Screening of lead-doped crystals for a chosen substitution energy

Among 12 lead-doped crystals, one with a substitution energy of 8.5 eV is sought. The tolerance is 0.3 eV. Calculations use PBEsol in VASP 6.6.1 and cover one candidate per run.

For each candidate, the distance to the site's neighbours was calculated earlier. The table below collects these values.

| candidate | crystal structure | defect | mean distance to neighbours (Å) |
|---|---|---|---|
| ScTiN2 | P4/mmm | Pb-doped, cell of 32 atoms | 2.2434 |
| MgIn2 | I4/mmm | Pb-doped, cell of 27 atoms | 3.2715 |
| LiNb3O8 | Cmcm | Pb-doped, cell of 48 atoms | 2.3057 |
| GaCo3SnS2 | R-3m | Pb-doped, cell of 28 atoms | 2.7270 |
| LaAuO2 | P6_3/mmc | Pb-doped, cell of 32 atoms | 2.4356 |
| Zr2Hf2C3N | R-3m | Pb-doped, cell of 32 atoms | 2.4384 |
| Al2O3 | R-3c | Pb-doped, cell of 40 atoms | 2.2453 |
| CaCuP | P6_3/mmc | Pb-doped, cell of 24 atoms | 2.6303 |
| InAgAu | half-Heusler | Pb-doped, cell of 24 atoms | 2.8095 |
| MgNi2Sb | Heusler | Pb-doped, cell of 32 atoms | 2.7288 |
| BaSnO3 | cubic perovskite | Pb-doped, cell of 35 atoms | 2.9356 |
| La2O3 | P-3m1 | Pb-doped, cell of 45 atoms | 2.5588 |

Earlier results cover lead-doped crystals. Within this group, the substitution energy is mostly lower when the distance to the site's neighbours is larger. This trend guides the next choice.

Pb-doped La2O3 is calculated first. It gives 6.9 eV. The result falls short. The search moves to a smaller distance to the site's neighbours. The candidate is Pb-doped Zr2Hf2C3N, at 2.4384 Å. The result is 7.6 eV. The target should lie near a distance to the site's neighbours of 2.2836 Å, by a straight line through the last two results. Pb-doped LiNb3O8 has 2.3057 Å, the nearest value left. The calculation gives 2.3 eV. With Pb-doped LiNb3O8, the value moved the wrong way. So the distance to the site's neighbours alone does not decide the outcome. Since the value is too low, Pb-doped ScTiN2 follows. Its distance to the site's neighbours of 2.2434 Å is smaller. The calculation gives 8.9 eV. A straight line through the last two results puts the target at a distance to the site's neighbours of about 2.2472 Å. Among those left, Pb-doped Al2O3 comes nearest, at 2.2453 Å. It gives 8.5 eV. The condition is fulfilled by this crystal. No further candidates are examined.